Screening crystals that contain gallium by volume per atom

The question is which of 15 crystals that contain gallium has a volume per atom of 28.87 Å³, within 0.70 Å³. We calculate the volume per atom one candidate at a time, with PBEsol in Quantum ESPRESSO 7.5. We already know the mean atomic mass of all candidates, as follows.

```
candidate      structure  mean atomic mass (u)
YAlGaN3               Cm                    38
ScAl2Ga3N6          P31m                    33
LaYGa2O6          P4/mmm                    46
Li3AlGa2S6          C2/m                    32
GaIn3As2P2            Cm                    78
GaAs                Pa-3                    72
AlGa2In2As3P2         Cm                    68
Ga3In2AsN4            P1                    57
AlGa4Sb3N2           R3m                    70
AlGa5SbAs5          P3m1                    73
Al2Ga3InSb6         P3m1                    92
Al3GaSb4              Pm                    80
Ga2InN3           P2_1/m                    49
V3Ga2WC2            P3m1                    63
ScGa2N3            I-4m2                    38
```

Earlier results for crystals that contain gallium show that those with a higher mean atomic mass mostly have a larger volume per atom, and this guides the choice.

1. Our first choice is V3Ga2WC2. The result is 11.95 Å³.
2. That is too low, so we turn to a crystal with a higher mean atomic mass: Al2Ga3InSb6, whose mean atomic mass is 92 u. It gives 29.69 Å³.
3. The result exceeds the target. Next comes Al3GaSb4, with a lower mean atomic mass of 80 u, and it gives 28.92 Å³.

With this crystal the target of 28.87 Å³ is met, and the search ends after three runs.